## Selecting from crystals that contain lanthanum by maximum zone-centre phonon frequency without LO shift

This search aims to identify, among 12 crystals that contain lanthanum, one whose maximum zone-centre phonon frequency without LO shift equals 436 cm⁻¹ within 20 cm⁻¹. The maximum zone-centre phonon frequency without LO shift of each candidate is computed individually with PBE in the unnamed code.

The table below lists the mean nearest-neighbour distance of each candidate, as obtained in earlier calculations.

```
candidate	structure	mean nearest-neighbour distance (Å)
La2O3	P-3m1	2.4444
LaCuMo2O6	P4/mmm	2.1256
La2YAl3O9	P4/mmm	2.0366
La4N3F3	P2/m	2.4399
LaNi2Si2	I4/mmm	2.5173
CaLaFe2O6	Fm-3m	2.0681
La3Al	Cu3Au type	3.5245
LaYNb2O8	C2	1.9696
LaGaIn2O6	R3	2.0932
NaLaZr2O6	Cm	2.1358
La4N2O3	Pnnm	2.4108
La2GaFeO6	R-3	2.0865
```

In earlier results for crystals that contain lanthanum, the mean nearest-neighbour distances and maximum zone-centre phonon frequencies without LO shift mostly move in opposite directions: a larger mean nearest-neighbour distance goes with a lower maximum zone-centre phonon frequency without LO shift. The search draws on this.

The first calculation concerns NaLaZr2O6. Its maximum zone-centre phonon frequency without LO shift comes out at 738 cm⁻¹. Because the result lies above the target, the choice falls on a crystal with a larger mean nearest-neighbour distance, namely LaNi2Si2 (2.5173 Å). The calculated value is 324 cm⁻¹. Joining the last two results by a straight line places the target near a mean nearest-neighbour distance of 2.4141 Å. Among the candidates left, La4N2O3 (2.4108 Å) is the closest, and its calculation yields 564 cm⁻¹. A straight line through the last two results puts the target at a mean nearest-neighbour distance of about 2.4676 Å. Of the remaining candidates, La2O3 comes closest (2.4444 Å), and it gives 426 cm⁻¹. This crystal is therefore the one sought, and the search ends here.